For GaSbTeSe2 (Pm) we search for the strain along [100] under uniaxial stress that gives a volume per atom of 25.728 Å³ within 0.030 Å³. Each run is a PBE+D3(BJ) calculation in VASP. Only 0, +1.5, +3 and +4.5 % are available as settings for a run.

Starting point: 0 %, which gives 25.365 Å³. The value so far is too low. Since stretching a crystal usually gives it more volume, the next setting to try is +3 %, which gives 25.709 Å³. That is close enough to 25.728 Å³ to count, so the search ends after two runs.